The aim here is to find the pressure at which the volume per atom of Ga3InO6 (Cm) equals 10.575 Å³ to within 0.070 Å³. The calculations use PET-OMAD-S as implemented in UPET. Calculations are available only at 0, 3, 6, 9 and 12 GPa.

The search starts at 0 GPa, where the result is 11.661 Å³. So far the value is too high. It is known that pressure lowers the volume per atom. The next run accordingly used 3 GPa and obtained 10.757 Å³. Since the last step did not go far enough, the setting is advanced to 9 GPa, which yields 10.366 Å³. A straight line through the last two runs reaches the target at about 5.8 GPa. The nearest available setting is 6 GPa, which gives 10.547 Å³. This meets the target 10.575 Å³ within the tolerance, and no further run is needed.